# The search for a given electron affinity among films that contain aluminium

This section searches 11 films that contain aluminium for one whose electron affinity equals 4.0 eV, allowing a deviation of 0.1 eV. Each candidate is calculated separately in GPAW with HSE06@PBE. The crystal structures used in these calculations had previously been relaxed with PBEsol.

For each candidate, the band gap has been determined in previous calculations, as summarised in the table below.

```
candidate         crystal structure                     film  band gap (eV)
Al3Ga2AsP4(010)                  Cm                    7.8 Å          1.961
Al5B2N7(110)                      –   11 Å, B at the surface          2.551
Al2O3(0001)                    R-3c                   17.4 Å          6.594
AlAgO2(11-20)                  R-3m                    7.2 Å          2.774
AlGaO3(100)                       –  12 Å, Al at the surface          4.985
Al2GaAsP2(11-20)               P3m1                    7.8 Å          1.881
GaAlN2(11-20)                  P3m1                    6.3 Å          3.525
AlPO4(100)                      I-4                    7.6 Å          5.598
GaAlP2(11-20)                  P3m1                    7.7 Å          2.507
AlH3(001)                      Pnnm                    8.6 Å          3.314
AlGa2InS6(010)                   Cm                    7.4 Å          1.746
```

In selecting candidates, use is made of the observation, based on earlier results for films that contain aluminium, that a larger band gap is mostly associated with a smaller electron affinity.

As the first candidate, AlGa2InS6(010) is calculated, yielding an electron affinity of 4.3 eV. To lower the result, a candidate with a larger band gap is selected, namely GaAlP2(11-20) (2.507 eV). It yields 3.6 eV. Linear estimation from the two latest results indicates a band gap of about 2.072 eV. Of those remaining, Al3Ga2AsP4(010) (1.961 eV) is the nearest, and it gives 4.0 eV. As this value is within the tolerance of the target, the search is concluded, and this crystal is the one sought.